The lattice parameter c of Si3Ge3N8 (Pm) was to be brought to 7.837 Å, within 0.030 Å, by choosing the share of Si replaced by Sn. Each run used r2SCAN in the unnamed plane-wave code. Runs were possible only at 0, 33.3, 66.7 and 100 %.

The search started at 66.7 %, which gave 8.366 Å. Too high, but one point did not fix the direction. A second run at 0 % gave 7.828 Å. The tolerance was met at this point, and the search for 7.837 Å was complete.